**Search for a given maximum zone-centre phonon frequency without LO shift among crystals that contain magnesium**

The aim is to identify, among 12 crystals that contain magnesium, a crystal whose maximum zone-centre phonon frequency without LO shift is 524 cm⁻¹ within 10 cm⁻¹. Calculations with MACE-MPA-0 in MACE 0.3.16 are performed on one candidate at a time. Earlier calculations provide the volume per atom of each candidate, as listed in the following table.

```
candidate   structure  volume per atom (Å³)
MgScGaO4         Imma                11.528
MgZnGeO4         Imma                10.981
MgCd2SnO4        P3m1                15.992
MgPt6PbO8        Pm-3                12.381
Mg2ZnHgO4        Amm2                14.293
Mg5CuO6          C2/m                 9.694
MgZn5Se6           Cm                24.358
MgNi3C          Pm-3m                11.070
MgHg3O4          Amm2                17.420
Mg2ScAl3O8       R-3m                10.345
MgTe         wurtzite                34.481
Mg4CdPdAs4         Pm                21.067
```

Among crystals that contain magnesium, previous calculations indicate that a larger volume per atom generally accompanies a lower maximum zone-centre phonon frequency without LO shift. The search is directed accordingly.

Starting with MgZn5Se6, the calculated maximum zone-centre phonon frequency without LO shift amounts to 282 cm⁻¹.

As the result is too low, MgPt6PbO8 is chosen next, its volume per atom of 12.381 Å³ being smaller. It produces 526 cm⁻¹.

The result matches the target of 524 cm⁻¹, so this crystal is the one sought, found after two runs.